Which of 13 crystals of space group Cmmm has a formation energy of -3.246 eV/atom, within 0.100 eV/atom? Candidates are calculated one by one with SevenNet-l3i5 in SevenNet 0.13.0. Already at hand is the mean atomic mass of every candidate:

| candidate | mean atomic mass (u) |
|---|---|
| CsRb3K2Br6 | 78.91 |
| In4SbAs3 | 100.73 |
| NbSbO4 | 46.44 |
| MnAl4NiRu2 | 52.96 |
| Mn2GaB2 | 40.24 |
| La2YAl3O9 | 39.44 |
| NbMoSe4 | 84.12 |
| Fe2Ni9Pt | 69.58 |
| Zr2HfSiO8 | 43.08 |
| Ca3ZnF8 | 28.13 |
| CaMgF4 | 23.40 |
| TaAl2 | 78.30 |
| MnFe7 | 55.73 |

For crystals of space group Cmmm, a higher mean atomic mass has mostly come with a higher formation energy in earlier results, and the choice uses this.

To begin, Fe2Ni9Pt was calculated. It gives -0.088 eV/atom. Above target, so CaMgF4 is chosen for its lower mean atomic mass of 23.40 u. It yields -3.724 eV/atom. The last two points suggest, on a straight line, a mean atomic mass of about 29.47 u. With 28.13 u, Ca3ZnF8 is the closest remaining choice, giving -3.528 eV/atom. Linear estimate from the last two results: a mean atomic mass near 34.94 u. Of the remaining candidates, La2YAl3O9, at 39.44 u, comes nearest. Result: -3.267 eV/atom. This is the crystal that was looked for.